### Net spin moment per atom of VWSe2N2 (P4/mmm) as a function of biaxial strain in the (001) plane

For VWSe2N2 (P4/mmm), the net spin moment per atom should be 0.05 μB, within 0.01 μB. Which biaxial strain in the (001) plane gives this? PBE+D3(BJ) calculations in VASP 6.6.1 are used to find out. We can run the calculation at -3, -1.5, 0, +1.5 and +3 % only.

First run: 0 %. Result: 0.18 μB. Too high, and one run gives no direction. A second run follows at +1.5 %. It gives 0.20 μB. Wrong direction. The next run is at -1.5 %, on the other side. It gives 0.14 μB. The value moved toward the target but did not reach it. A run further on, at -3 %, gives 0.05 μB. This meets the target 0.05 μB. No further runs are needed.